To find the thickness of a film with (11-20) faces at which NbWCN (P3m1) has a work function of 4.34 eV (within 0.01 eV), I did a series of r2SCAN runs with the unnamed code. The calculations can only be run at 4.4, 5.8, 7.3 and 8.7 Å.

A first calculation at 8.7 Å came out at 4.39 eV. The first run used a setting at one end of the range, and its result was too high. That leaves only the settings on one side, so I tried 5.8 Å next, which gave 4.34 eV. That falls within the tolerance, so no further runs were needed.